The aim is to find the biaxial strain in the (001) plane that gives Mn2Sb (P4/nmm) a maximum atomic spin moment of 3.011 μB, within 0.010 μB. This is worked out with a series of calculations using LDA in SIESTA. These calculations start from structures that had already been relaxed with another method, PBE. Results can be obtained for -2.4, -1.6, -0.8 and 0 % and nothing in between.

The first run, at 0 %, gives 3.066 μB. The opening run sat at one end of the range of settings, and its value was too high. With only one direction left to explore, we move to −1.6 %, which produces 2.937 μB. On a straight line through the last two points, the target sits at about −0.68 %. The closest setting available is −0.8 %, with a result of 3.004 μB. This is close enough to the target of 3.011 μB, and the search stops.